# Selecting from crystals that contain germanium a crystal with a chosen minimum direct gap

Among 12 crystals that contain germanium, we look for one whose minimum direct gap is 0.99 eV, to within 0.08 eV. Each candidate is calculated in turn with r2SCAN+rVV10, using VASP 6.6.1. Before these calculations were made, the structures were relaxed with rev-vdW-DF2, a different method. The mean atomic mass is already known for all candidates. It is listed in the following table.

| candidate | structure | mean atomic mass (u) |
|---|---|---|
| YbGeBiCl | R3m | 122.5 |
| Ge2BiSbSe5 | P3m1 | 96.8 |
| GaGe2SbS5 | P3m1 | 55.2 |
| GeSn3O4 | C2/m | 61.6 |
| Ge4Se3S | Pmm2 | 69.9 |
| GeSnO2 | Cmc2_1 | 55.8 |
| GeBiSbTe4 | Pm | 130.5 |
| GeSe | R3m | 75.8 |
| GeSnS2 | Pmc2_1 | 63.9 |
| GeBi2Sb2Se7 | P-3m1 | 107.2 |
| ScGe2SbTe5 | P3m1 | 105.6 |
| GeSnO2 | P4mm | 55.8 |

Among crystals that contain germanium, a higher mean atomic mass has mostly gone together with a smaller minimum direct gap in earlier results, and the search makes use of this.

For Ge2BiSbSe5, the first candidate, the calculation gives a minimum direct gap of 0.38 eV. Since the value is too low, the next candidate is GeSe, with a lower mean atomic mass of 75.8 u. Its result is 0.49 eV. Too low. Following the rule of thumb, we choose GeSnO2 (Cmc2_1), whose mean atomic mass of 55.8 u is lower, and find 2.42 eV. A straight line through the last two points meets the target at a mean atomic mass of about 70.6 u. The nearest candidate left, Ge4Se3S with 69.9 u, gives 0.83 eV. Joining the last two results by a straight line, we expect the target at a mean atomic mass of about 68.5 u. Among those left, GeSnS2 (63.9 u) is nearest and gives 1.37 eV. At this point the search ends without a match. The results so far, together with the rule that guided the search, indicate that the crystal we want should have a mean atomic mass between 63.9 u and 69.9 u. None of the untried candidates falls in that range. The closest result came from Ge4Se3S, at 0.83 eV.